## Finding a target ionisation energy among films with (100) faces

I looked among 12 films with (100) faces for an ionisation energy of 6.5 eV, within 0.1 eV. The ionisation energy was calculated for one candidate after another, with PBEsol in Quantum ESPRESSO. Earlier calculations give the band gap of all candidates, as listed below.

```
candidate        crystal structure   film  band gap (eV)
Cd2HgF6(100)                  Immm  5.8 Å          1.962
NbGaO4(100)                  I-4m2  3.8 Å          3.961
Ga3As2N(100)                  Imm2  7.5 Å          1.291
Al2GaP3(100)                  Imm2  7.7 Å          1.233
Ti2O3(100)                    Pnma  3.9 Å          0.379
Si5Ge3C2(100)                 Imm2  3.5 Å          0.689
Si2GeC(100)                 Pmn2_1  9.9 Å          0.352
Ga5As3P2(100)                 Imm2  5.9 Å          0.202
ZnTl2GeSe4(100)              I-42m  7.9 Å          0.819
YMnO3(100)                    Pnma  5.6 Å          0.976
Ta2O5(100)                    Pmmn  7.7 Å          2.615
Zn4CdSe5(100)                I-4m2  6.1 Å          1.660
```

I relied on a trend seen in earlier results for films with (100) faces: where the band gap is larger, the ionisation energy is mostly higher as well.

1. I started with Ti2O3(100), which gives 4.5 eV.
2. That is too low, so I turned next to a crystal with a larger band gap: Ta2O5(100), whose band gap is 2.615 eV. It gives 6.5 eV.

I therefore take this crystal as the answer to the search, after two runs in total.